Using vdW-DF-cx in SIESTA, we calculate the mean nearest-neighbour distance of 14 crystals that contain oxygen one by one until a value of 1.5883 Å, within 0.0200 Å, turns up. Below, each candidate appears with its mean atomic mass, which is already known.

| candidate | structure | mean atomic mass (u) |
|---|---|---|
| AlFeBi2O6 | C2/m | 60 |
| SrCaSnPbO6 | I-4 | 55 |
| AlBiO3 | R-3c | 57 |
| ScHO2 | Cmc2_1 | 19 |
| BaCa3Pd2O6 | C2 | 47 |
| GePbO2 | P4mm | 78 |
| Hf3TiO8 | I-42m | 59 |
| Ca2ScTaO6 | P4/mmm | 40 |
| Cu3AgO2 | R-3m | 55 |
| MgZnO2 | R-3m | 30 |
| ZnO | wurtzite | 41 |
| LaLuO3 | I4/mcm | 72 |
| KNO3 | R3m | 20 |
| NbAlO4 | P2_12_12 | 31 |

We choose candidates with one rule in mind: in earlier results for crystals that contain oxygen, those with a higher mean atomic mass mostly had a larger mean nearest-neighbour distance. For AlFeBi2O6, the first crystal calculated, the mean nearest-neighbour distance is 2.0027 Å. The last value is too high. A lower mean atomic mass points to ScHO2, at 19 u, which gives 1.5549 Å. The linear estimate from the last two results points to a mean atomic mass near 22 u. The nearest remaining crystal is KNO3 (20 u), which gives 1.5977 Å. This crystal meets the target, and the search ends after three runs.